At which biaxial strain in the (001) plane does Ba2CuO3 (Immm) attain a density of 6.20 g/cm³, to within 0.01 g/cm³? This was determined from SCAN calculations performed with VASP 6.6.1. Calculations are available only at the following settings: 0, +1.2, +2.4 and +3.6 %.

The first run, at 0 %, gives 6.31 g/cm³.

Because stretching a crystal usually lowers its density, a value that is too high indicates on which side the target lies. The next run was therefore made at +2.4 % and yielded 6.11 g/cm³.

A linear estimate from the last two results places the target near +1.3 %. At the closest available setting, +1.2 %, we obtain 6.21 g/cm³.

With the target of 6.20 g/cm³ reproduced within the tolerance, the search is complete.